We wish to determine the pressure for which MgSn3O4 (P4mm) has a mean nearest-neighbour distance of 2.1136 Å, allowing a tolerance of 0.0004 Å. Each trial is a calculation with r2SCAN+D3(BJ), carried out in VASP. Calculations are available only at the following settings: 0, 0.5, 1 and 2 GPa.

Starting at 0 GPa, we obtain 2.1228 Å. As the value found so far is too high and pressure usually brings the atoms closer together, the search continues with 0.5 GPa. The result at this setting is 2.1203 Å.

Drawing a straight line through the two most recent points, we expect the target at roughly 1.84 GPa. The closest setting we can use is 2 GPa. It gives 2.1139 Å. The result therefore meets the target within the tolerance. In total, three runs were needed.

The runs described above are collected in the following table, in the order in which they were carried out.

```json
[
  {"pressure (GPa)": 0, "mean nearest-neighbour distance (Å)": 2.1228},
  {"pressure (GPa)": 0.5, "mean nearest-neighbour distance (Å)": 2.1203},
  {"pressure (GPa)": 2, "mean nearest-neighbour distance (Å)": 2.1139}
]
```